Matching a target electron affinity within films with (100) faces

This search covers 11 films with (100) faces. It looks for an electron affinity of 2.28 eV, within 0.10 eV. Each run is a rev-vdW-DF2 calculation in CP2K 2026.2 for a single candidate. Structures were not relaxed in this step. They had been relaxed beforehand with PBEsol.

The following table gives the band gap of the candidates. These values come from earlier calculations.

| candidate | crystal structure | film | band gap (eV) |
|---|---|---|---|
| MgScSe2I(100) | I-4m2 | 8.5 Å | 0.747 |
| HfO2(100) | P4_2/nmc | 5.4 Å | 2.610 |
| ZnCd2SeS2(100) | I-4m2 | 4.1 Å | 1.929 |
| CsCSN(100) | Pnma | 11.9 Å | 3.833 |
| LiBiTeSe(100) | Pmn2_1 | 8.9 Å | 0.668 |
| Cu2GeTe3(100) | Imm2 | 4.3 Å | 0.474 |
| ZrHfO4(100) | Pmmn | 7.1 Å | 3.488 |
| Cd5TeSe2S2(100) | Imm2 | 6.4 Å | 1.576 |
| Ba2Cu2O3(100) | – | 13 Å, Ba at the surface | 1.742 |
| BaCu2S2(100) | I4/mmm | 7.7 Å | 0.424 |
| ZnSb2O6(100) | P4_2/mnm | 9.4 Å | 1.375 |

Earlier results for films with (100) faces show a trend. Those with a larger band gap mostly have a smaller electron affinity. This guides the choice of candidates.

First, MgScSe2I(100) is tried. Its electron affinity is 4.53 eV. Too high. The next pick is HfO2(100), whose band gap is larger, at 2.610 eV. It gives 2.30 eV. This crystal is the one sought. The search ends after two runs.